I am looking for a crystal among 11 crystals that contain lithium whose density is 5.705 g/cm³, within 0.300 g/cm³. Each candidate is calculated in turn with LDA in VASP.

The candidates and their known mean atomic masses are:

| candidate | structure | mean atomic mass (u) |
|---|---|---|
| LiLaTe3 | cubic perovskite | 105.7 |
| Li2Se | antifluorite | 31.0 |
| LiMg | Cmmm | 15.6 |
| K2LiAsF6 | Fm-3m | 27.4 |
| LiY | P4/mmm | 47.9 |
| LiAlH4 | P4/mmm | 6.3 |
| LiMg | Pmma | 15.6 |
| LiW | Fd-3m | 95.4 |
| Li5Mg | P-62m | 9.8 |
| LiPb | R-3m | 107.1 |
| LiIn3 | Cu3Au type | 87.8 |

Among crystals that contain lithium, the mean atomic mass and the density have mostly risen together in earlier results: where the mean atomic mass is higher, the density is usually higher. The search uses this as a guide.

The calculation for LiMg (Pmma), the first candidate, gives 1.381 g/cm³. The value falls short, so I move to LiY, where the mean atomic mass is higher (47.9 u). It gives 3.342 g/cm³. The last two results, on a straight line, call for a mean atomic mass near 86.8 u. LiIn3 comes closest with 87.8 u and gives 6.782 g/cm³. Summary after three runs: the search found no crystal. With 5.705 g/cm³ as the target, the search rule and the results in hand place the wanted mean atomic mass between 47.9 u and 87.8 u, and no remaining candidate has a value there. The closest result was 6.782 g/cm³, for LiIn3.